Determination of the pressure at which Sc (hcp) reaches a target volume per atom

Objective: find the pressure at which the volume per atom of Sc (hcp) reaches 23.821 Å³ within 0.100 Å³. Each run is a PBE calculation in SIESTA. Runs are available only at the following settings: 0, 1.5, 3 and 6 GPa.

Run 1, at 6 GPa: 22.300 Å³. As pressure lowers the volume per atom, a value that is too low indicates on which side to continue. The next run uses 1.5 GPa and yields 23.843 Å³. The tolerance is met. No further runs are made.